Crystals of space group R3m with a target formation energy: a computational search

We search 13 crystals of space group R3m for a formation energy of −0.1676 eV/atom, allowing a tolerance of 0.0300 eV/atom. Each candidate is treated individually with VASP at the r2SCAN+D3(BJ) level.

Known values of mean atomic mass for the candidates are given below.

| candidate | mean atomic mass (u) |
|---|---|
| AlBiSb2Te6 | 124.51 |
| In2TeSe | 109.05 |
| Mg2PBr | 39.87 |
| NbTeS | 84.19 |
| SnTeS | 92.79 |
| In2SeS | 85.17 |
| NaGaSeS | 50.94 |
| Sc4Sb3AsTe4Se8 | 88.11 |
| BiSb3Te5Se | 129.12 |
| In5As2P3 | 81.69 |
| ScBiSb2Te6 | 126.31 |
| GaBiSb2Te6 | 128.78 |
| AgGaS2 | 60.43 |

Earlier results for crystals of space group R3m show that those with a higher mean atomic mass mostly also have a higher formation energy. This tendency guides the choice of candidates. The first candidate is Sc4Sb3AsTe4Se8, with a calculated formation energy of −0.9039 eV/atom. The value lies below the target. The next candidate, BiSb3Te5Se, has a higher mean atomic mass of 129.12 u and gives −0.1952 eV/atom. With this result, the desired crystal has been found after two runs in total.